## A survey of crystals that contain cobalt for a chosen density of states near the Fermi level

The aim is to identify one of 14 crystals that contain cobalt with a density of states near the Fermi level of 0.61 states/eV per atom, accurate to 0.02 states/eV per atom, and PBEsol calculations in the unnamed code are carried out candidate by candidate.

For each of the candidates, the mean nearest-neighbour distance has already been calculated in earlier work, and these values are collected in the table below.

<table>
<tr><th>candidate</th><th>mean nearest-neighbour distance (Å)</th></tr>
<tr><td>TiCo4Mo (F-43m)</td><td>2.4388</td></tr>
<tr><td>La2Co3 (Cmce)</td><td>2.5783</td></tr>
<tr><td>CoH (rock salt)</td><td>1.8251</td></tr>
<tr><td>Al2Co (CdI2 type)</td><td>2.4275</td></tr>
<tr><td>ScCoBC (P4mm)</td><td>1.8237</td></tr>
<tr><td>Co3Pt (Cu3Au type)</td><td>2.5517</td></tr>
<tr><td>CoPtIrRu (P4mm)</td><td>2.5912</td></tr>
<tr><td>CoSi (CsCl type)</td><td>2.3839</td></tr>
<tr><td>LuCo2 (cubic Laves)</td><td>2.5979</td></tr>
<tr><td>FeCo6 (R-3m)</td><td>2.4453</td></tr>
<tr><td>MnFe4Co3 (Im-3m)</td><td>2.4265</td></tr>
<tr><td>Mn3AlCo4 (Im-3m)</td><td>2.4326</td></tr>
<tr><td>FeCo2Ni2 (C2/m)</td><td>2.4490</td></tr>
<tr><td>Co2RhW (P4/mmm)</td><td>2.5703</td></tr>
</table>

Among crystals that contain cobalt, earlier results indicate that a larger mean nearest-neighbour distance mostly goes together with a higher density of states near the Fermi level, which served as a guide in selecting the next candidate.

1. The first candidate is CoSi, whose density of states near the Fermi level comes out as 0.88 states/eV per atom.
2. The value lies above the target, which points to a candidate whose mean nearest-neighbour distance is smaller. For CoH, with 1.8251 Å, the result is 0.62 states/eV per atom.

This value matches the target of 0.61 states/eV per atom within the tolerance, so this crystal is the one sought.